**Co2B (I4/mcm): finding the biaxial strain in the (001) plane that gives the wanted density**

Our target is a density of 8.11 g/cm³ for Co2B (I4/mcm), within 0.02 g/cm³. We vary the biaxial strain in the (001) plane and calculate each setting with PET-OMat-S in UPET. At present the workflow accepts just the settings -1.5, 0, +1.5 and +3 %.

Our first run uses +3 % and returns 7.97 g/cm³.

The current value is too low, and stretching a crystal usually lowers its density. The next run therefore uses 0 % and returns 8.23 g/cm³.

The last two runs define a straight line that meets the target at roughly +1.4 %. We take +1.5 %, the nearest available setting, and obtain 8.10 g/cm³.

This lies within the tolerance, and the search closes after three runs.